# A search over pressure for a chosen mean nearest-neighbour distance of RuBiO3 (P4mm)

This search concerned the pressure needed for RuBiO3 (P4mm) to reach a mean nearest-neighbour distance of 2.034 Å, within 0.004 Å. The mean nearest-neighbour distance was calculated with rev-vdW-DF2, using VASP 6.6.1. Runs could be performed only at 0, 5, 10 and 20 GPa.

Starting at 10 GPa, the first result was 2.047 Å.

The result up to this point had been too high. As pressure usually brings the atoms closer together, 20 GPa lay on the side that should correct this, and it gave 2.026 Å.

Although the target of 2.034 Å fell between the results for the neighbouring settings 10 GPa and 20 GPa, both missed it by more than the tolerance. The best of them was 20 GPa, which gave 2.026 Å. A linear estimate put the target at about 16.2 GPa.